### Finding the biaxial strain in the (001) plane that gives TaW2 (Fmmm) a chosen volume per atom

The aim here is a volume per atom of 16.71 Å³ for TaW2 (Fmmm), to within 0.04 Å³, by adjusting the biaxial strain in the (001) plane. Each trial is a calculation with PBE in the unnamed plane-wave code. The calculations can only be carried out at a fixed set of settings, namely -2.4, -1.2, 0, +1.2 and +2.4 %.

We begin at +1.2 %, which gives 16.91 Å³. It is known that stretching a crystal usually gives it more volume. Because the result obtained so far is too high, the next run uses 0 %, and it yields 16.70 Å³. The value now falls within the accepted range around the target, so the search is complete after two runs. If we interpolate between the runs, the setting for exactly 16.71 Å³ comes out at about +0.06 %.